In this example we had 10 crystals of space group Amm2 that contain oxygen and wanted to find one with a mean nearest-neighbour distance of 2.074 Å, within 0.010 Å. We calculated the mean nearest-neighbour distance with PW91 in SIESTA 5.4.2, one candidate at a time. The mean atomic mass of each candidate was known beforehand and is listed below.

```
candidate	mean atomic mass (u)
MgZn3O4	36
Ti2Pb2SO5	62
TaNbV2O10	38
RbNbO3	45
Sr3ZrHfSnO9	53
LiNbO3	30
BaTiO3	47
La4Se3S2O2	81
Ba2HfTiO6	60
HfTiPb2O6	74
```

We used a trend seen in earlier results for crystals of space group Amm2 that contain oxygen: those with a higher mean atomic mass mostly had a larger mean nearest-neighbour distance. This guided which candidate we picked. The search started with Sr3ZrHfSnO9. The calculation gave 2.235 Å. This was too high, so next we chose a crystal with a lower mean atomic mass: TaNbV2O10, whose mean atomic mass is 38 u. It gave 1.783 Å. A straight line through the last two results gave about 48 u for the mean atomic mass we needed. The closest candidate still available was BaTiO3, at 47 u, and it gave 2.073 Å. We found our crystal: BaTiO3, with 2.073 Å. In total we made three runs.